## Selecting among crystals that contain magnesium by volume per atom

Among 12 crystals that contain magnesium, one is sought whose volume per atom is 12.543 Å³, within 0.800 Å³. Each candidate is calculated in turn, using PBE in VASP.

For each candidate, the known mean atomic mass is listed below.

```
candidate,structure,mean atomic mass (u)
Mg3ZnSe4,Cmmm,56.77
Mg2Zn2SiGeO8,Imm2,29.15
MgCu2GeTe4,I-4,91.80
MgPb2TeSe2,Immm,120.71
Mg4CuBi2Sb3,Pm,94.40
MgCu2O4,I4_1/amd,30.77
MgIrP2,R3m,69.62
MgCdO2,P4/mmm,42.18
Mg2MnB6,C2/m,18.71
Mg17Al11Co,Cm,26.51
MgCd2Ag3,P-3m1,95.46
Mg4Cd2Te3Se2S,Cm,74.57
```

Earlier work on crystals that contain magnesium gives a rule. A higher mean atomic mass mostly means a larger volume per atom. The search follows this rule. The first calculation is for Mg4CuBi2Sb3. Its volume per atom is 29.972 Å³. This is too high. So the next candidate should have a lower mean atomic mass. It is Mg2MnB6, with a mean atomic mass of 18.71 u. It gives 8.944 Å³. By a linear estimate, the target needs a mean atomic mass of about 31.66 u. Among the remaining crystals, MgCu2O4 is closest (30.77 u). It gives 12.026 Å³. This is the crystal that was looked for. The search ends here.